This entry documents a search for the number of layers at which SiH (P-3m1) attains a band gap of 2.06 eV (tolerance 0.01 eV), using LDA in GPAW 26.7.0. The geometries used here were obtained from an earlier relaxation with r2SCAN+D3(BJ). The search is restricted to the computed settings, namely 1, 2, 3 and 5 layers.

The first run, at 1 layer, gives 2.20 eV. The search began at the end of the range of settings. That result exceeded the target, which leaves settings in only one direction. Accordingly, 3 layers followed, with a result of 2.06 eV. The result is close enough to 2.06 eV, so no further runs are needed. The search took two runs.